Calculations with SevenNet-0 in SevenNet were used to find at which share of Al replaced by In the mean nearest-neighbour distance of YAlN2 (P3m1) came to 2.22 Å, within 0.01 Å. The calculations could be set up only at the following settings: 0, 33.3, 66.7 and 100 %.

The search began at 0 %, which gave 2.01 Å. Starting from an extreme setting gave a value that was too low. With every remaining setting on one side, 33.3 % was tried next, and the result was 2.08 Å. A linear estimate from the last two runs put the target at about 100 %, so the next run was at 100 %, the closest setting available. It gave 2.22 Å. That value was close enough to 2.22 Å, and the search stopped there, having taken three runs.